Controlling the lattice parameter b of Y2Al2SiGe (Amm2) through the pressure

A search was made for the pressure at which the lattice parameter b of Y2Al2SiGe (Amm2) equals 3.85 Å to within 0.01 Å, using PBEsol as implemented in GPAW. Only the settings 0, 4, 8 and 16 GPa can be examined, as the runs are restricted to these values.

Starting at 0 GPa, the calculation gives 4.01 Å. It is known that pressure usually shortens the lattice parameters. As the result so far was too high, the search continued with 8 GPa, yielding 3.92 Å. The straight line connecting the two latest results crosses the target at about 14.2 GPa, and the nearest available choice, 16 GPa, gives 3.85 Å. This is close enough to the target of 3.85 Å, and the search ended after three runs.